The gap between filled and empty levels of 11 scandium-doped crystals is calculated one by one with PBE in VASP 6.6.1 until one comes to 3.3 eV within 0.1 eV. Earlier calculations give the change in volume per atom of each candidate, listed below.

| candidate | crystal structure | defect | change in volume (%) |
|---|---|---|---|
| Li4TiO4 | Cmcm | Sc-doped, cell of 36 atoms | 1.812 |
| LuAl2BiO6 | R3 | Sc-doped, cell of 40 atoms | -1.427 |
| Zr3HfO8 | Pmm2 | Sc-doped, cell of 24 atoms | -0.046 |
| Al3InN4 | Pm | Sc-doped, cell of 32 atoms | -0.671 |
| Y3SiBrN4 | P-43m | Sc-doped, cell of 36 atoms | -1.174 |
| LaYAl2O6 | R32 | Sc-doped, cell of 40 atoms | -0.553 |
| HfZn2O4 | spinel | Sc-doped, cell of 28 atoms | -0.445 |
| CuInS2 | I-42d | Sc-doped, cell of 32 atoms | -0.417 |
| ZrO2 | P4_2/nmc | Sc-doped, cell of 24 atoms | -0.104 |
| Al2GaInN4 | R3m | Sc-doped, cell of 32 atoms | -0.851 |
| MgAlInO4 | R3m | Sc-doped, cell of 28 atoms | 2.988 |

Earlier results for scandium-doped crystals show that those with a larger change in volume per atom mostly have a smaller gap between filled and empty levels. This trend guides the choice of candidates, and it applies only to scandium-doped crystals.

Sc-doped Al3InN4 comes first and gives 2.6 eV. The next candidate, Sc-doped LuAl2BiO6, has a smaller change in volume per atom of -1.427 % and gives 3.3 eV. This matches the target of 3.3 eV within the tolerance, so the crystal is the one looked for.